Screening crystals that contain silver for a chosen effective electron mass

The task is to find, among 15 crystals that contain silver, a crystal with an effective electron mass of 0.109 mₑ, give or take 0.020 mₑ. We compute the candidates one by one with PBEsol in Quantum ESPRESSO.

Earlier calculations provide the following values of band gap for the candidates.

| candidate | band gap (eV) |
|---|---|
| Cs2AgBiIBr5 (I4mm) | 0.960 |
| CsAgO (I4/mmm) | 1.420 |
| MgAg2C2O6 (R-3) | 1.313 |
| Li3Ag3I5Br (P3m1) | 1.381 |
| NaAgBr2 (P4/mmm) | 0.803 |
| Li3AgF4 (Im-3m) | 1.778 |
| RbAgS (P4/nmm) | 0.589 |
| NaTa2AgO6 (R3) | 1.958 |
| LiIn2AgTe4 (I-4) | 0.808 |
| LiZnAgS2 (I-4m2) | 0.487 |
| Y2ScAg3O6 (C2/m) | 2.408 |
| NaLi2AgH8N4 (C2) | 2.186 |
| SrAgCO3F (P-6m2) | 1.786 |
| Li2AgPSe4 (I-42m) | 1.218 |
| CoAgAsCl (R3m) | 0.490 |

We use a trend from earlier results for crystals that contain silver: where the band gap is larger, the effective electron mass is mostly larger.

For Cs2AgBiIBr5, the first candidate, the effective electron mass is 0.263 mₑ. Since the result is too high, the next candidate has a smaller band gap: LiZnAgS2, at 0.487 eV, giving 0.107 mₑ. This crystal fits, and the search is done after two runs.